**InP (zinc blende): finding the share of In replaced by Ga that gives the wanted volume per atom**

At which share of In replaced by Ga does the volume per atom of InP (zinc blende) come to 21.27 Å³, within 0.30 Å³? We run PBEsol calculations in VASP 6.6.1 to find out. We restrict the search to 0, 25, 50, 75 and 100 %, since the setup allows runs at these settings only.

The first result is 22.63 Å³, at 50 %.
This is too high, and one run does not show which way to go, so we make a second run at 0 %. It gives 25.40 Å³.
Drawing a straight line through the last two results, we expect the target at about 75 %. The closest setting we can use is 75 %, which gives 21.34 Å³.
This falls within the tolerance, which completes the search in three runs.